The task: among 11 crystals of space group Cm, find one with an effective hole mass of 0.294 mₑ, within 0.010 mₑ. Each candidate is calculated in turn with PBE+D3(BJ) in CP2K 2026.2. We start from earlier calculations. They give the following minimum direct gap for the candidates.

```
candidate    minimum direct gap (eV)
AlInBAs3                         0.5
Al4As3P                          1.7
MgZn2CdO4                        0.7
Al4Sb2AsP                        0.5
MgZn2CdTe4                       1.1
SnSeS                            0.9
Al3In5As4P4                      0.6
MgZn2CdS4                        1.9
MgZn2CdSe4                       1.2
Ga8Se7S                          0.8
Al5SbAs3P                        1.2
```

We can use a trend here. Earlier results for crystals of space group Cm show that the effective hole mass is mostly larger where the minimum direct gap is larger. This points to the next candidate. We start with Al3In5As4P4. The result is 0.146 mₑ. That is too low. So a crystal with a larger minimum direct gap comes next: MgZn2CdTe4, whose minimum direct gap is 1.1 eV. It gives 0.229 mₑ. The value is below the target. Next is MgZn2CdSe4, with a larger minimum direct gap of 1.2 eV. It gives 0.292 mₑ. Close enough. This is the crystal with a result near 0.294 mₑ, and no more candidates are needed.